The pressure needed for a given lattice parameter c of AlGaPN (R3m)

Calculations with r2SCAN+D4 in VASP are used to find at which pressure the lattice parameter c of AlGaPN (R3m) equals 17.077 Å, within 0.020 Å. Calculations are available only at 0, 2.5, 5 and 10 GPa.

Starting at 0 GPa, the result is 17.397 Å.

The value found up to this point is too high. Pressure usually shortens the lattice parameters, so the search moves to 2.5 GPa, where the result is 17.301 Å.

By a linear estimate from the last two runs, the target lies at about 8.3 GPa. The closest setting that can be used is 10 GPa, and it gives 17.067 Å.

Since the value is now within the tolerance, no further runs are needed. The search took three runs in all.